Solution: choosing one of the crystals that contain aluminium by its band gap

Question: which of these 10 crystals that contain aluminium reaches a band gap of 6.40 eV, within 0.20 eV? I answer it by calculating candidates one by one with mBJ in VASP. Before these calculations, I relaxed the crystal structures with PBE.

For every candidate the mean atomic mass is known beforehand:

| candidate | mean atomic mass (u) |
|---|---|
| AlGaIn3As2P3 (Cm) | 68.39 |
| Sc2AlN3 (Immm) | 26.49 |
| AlInCdO4 (R3m) | 45.46 |
| LiAlO2 (Cmmm) | 16.48 |
| Al2GaN3 (P-3m1) | 27.62 |
| HfAl2PbO6 (Imm2) | 53.56 |
| Zn3AlGaO6 (Pm) | 35.35 |
| Li2AlGaO4 (C222_1) | 21.82 |
| Sc2AlCu3O6 (C2/m) | 33.63 |
| Zn2Al3GaO8 (Cm) | 29.24 |

Earlier results for crystals that contain aluminium show that those with a higher mean atomic mass mostly have a smaller band gap. I use this to choose the next candidate.

I start with AlGaIn3As2P3, whose band gap comes out as 1.39 eV. To bring the value up I need a lower mean atomic mass, so I calculate Li2AlGaO4 (21.82 u) and find 5.99 eV. Linear estimate: a mean atomic mass of about 17.67 u. Among the remaining crystals LiAlO2 is closest, with 16.48 u, and I find 6.27 eV. This crystal meets the requirement, and the search ends.